Which biaxial strain in the (001) plane gives WMoO6 (Amm2) a minimum direct gap of 1.66 eV, within 0.02 eV, is determined here by calculations with PBE in CP2K. Runs could be performed at -1.6, -0.8, 0, +0.8 and +1.6 % and at no other settings.

At 0 %, the first run yields 1.48 eV. With the result too low and no direction yet known, a second run is made at +0.8 %, giving 1.41 eV. On a straight line through the two latest results, the target falls at about −2.06 %, and the run at −1.6 %, the nearest available setting, gives 1.66 eV. The result falls within the tolerance, which concluded the search.